### Finding the strain along [010] under uniaxial stress at which ScTaO4 (Cmmm) reaches a target uniaxial stress

Target: a uniaxial stress of -4.7 GPa for ScTaO4 (Cmmm), within 0.4 GPa. Setting to vary: strain along [010] under uniaxial stress. Each value is calculated with SevenNet-0 in SevenNet 0.13.0. The setting is limited to a fixed set. It can take -2, -1, +1 and +2 %, and nothing in between.

The search begins at +2 %, where the value is 4.0 GPa. The current result is too high. We know that more stretching needs more tensile stress. So we move to +1 %. The result there is 2.1 GPa.

A straight line through the last two runs reaches the target at about -2.6 %. The nearest available setting is -2 %. It gives -4.9 GPa. That is close enough to -4.7 GPa. We stop here.